The question is at which strain along [0001] under uniaxial stress the volume per atom of Zn3AlInO6 (R3m) reaches 11.519 Å³, within 0.006 Å³. I answered it with r2SCAN calculations in the unnamed plane-wave code. Settings other than -1, 0, +1 and +2 % cannot be run.

I started at 0 %, which gives 11.434 Å³. The value so far is too low. Since stretching a crystal usually gives it more volume, the next run was +1 %, which gave 11.475 Å³.

A straight line through the last two runs reaches the target at about +2.1 %. The nearest available setting is +2 %, which gives 11.520 Å³. That is within the tolerance of the target, so the search ends here.